The strain along [001] under uniaxial stress at which the Poisson's ratio of InP (zinc blende) reaches 0.296, within 0.001, is sought here by calculations with PBEsol in Quantum ESPRESSO 7.5. The settings considered here are restricted to -3, -1.5, 0, +1.5 and +3 %.

The first run, at +3 %, yields 0.286.
The first calculation used the setting at one end of the range and gave a value below the target. The search was accordingly restricted to the remaining side, where +1.5 % yielded 0.289.
A linear estimate from the last two runs places the target near -2.0 %. The closest setting available is -1.5 %, and it yields 0.296.
The result is therefore sufficiently close to the target of 0.296, and no further runs were needed.